Looking among crystals of space group P4/mmm for one with the wanted Debye temperature

The question here is which of 13 crystals of space group P4/mmm has a Debye temperature of 398.58 K, within 20.00 K. The Debye temperature is calculated with r2SCAN in the unnamed plane-wave code, one candidate at a time.

We already have the volume per atom of each candidate from earlier calculations. I have listed them here:

\begin{tabular}{lr}
\hline
candidate & volume per atom (Å³) \\
\hline
In4CoPd & 20.54 \\
HfNbC2 & 11.82 \\
AgRh3 & 14.59 \\
TaAlPt2 & 15.22 \\
AuPt & 16.32 \\
NbIrRu2 & 14.61 \\
ZrHfSiGe & 19.78 \\
ThSc & 28.54 \\
AcLa & 41.40 \\
LaYGa2O6 & 11.29 \\
CuSnPF & 17.19 \\
Li2MgHg & 18.59 \\
Ta3GaRu2 & 16.13 \\
\hline
\end{tabular}

The choice was guided by earlier results for crystals of space group P4/mmm, where those with a larger volume per atom mostly had a lower Debye temperature.

1. The first calculation, for ZrHfSiGe, gave 322.87 K.
2. The value is too low, so the next choice was Ta3GaRu2, whose volume per atom is smaller at 16.13 Å³. It came out at 313.23 K.
3. The result for Ta3GaRu2 did not follow the rule of thumb and moved away from the target. The volume per atom is clearly not the only thing that matters, so I kept going. Since the result is below the target, I moved to a smaller volume per atom and took HfNbC2 (11.82 Å³), which gave 652.14 K.
4. A straight line through the last two results puts the target at a volume per atom of about 15.04 Å³. Of the candidates left, TaAlPt2 comes nearest, at 15.22 Å³, and it gave 264.78 K.
5. From the two latest results, a straight line suggests a volume per atom of roughly 14.05 Å³. Among the remaining candidates, AgRh3 is closest with 14.59 Å³. Its result was 388.27 K.

That matches the target of 398.58 K within the tolerance, so this is the crystal I was looking for. It took five runs to find it.